Tuning the volume per atom of YScSi2O7 (C2) through the biaxial strain in the (010) plane

To find the biaxial strain in the (010) plane at which YScSi2O7 (C2) attains a volume per atom of 12.14 Å³, within 0.02 Å³, we performed a series of PET-OMAD-S+D3(BJ) calculations with UPET. Since runs are possible only at 0, +1, +2 and +3 %, the answer is restricted to these values.

At 0 %, the initial run gives 11.92 Å³. It is known that stretching a crystal usually gives it more volume. As the current result was too low, this pointed to +2 % as the next setting, and the run there gave 12.14 Å³. This value lies within the tolerance, so the search was complete after two runs.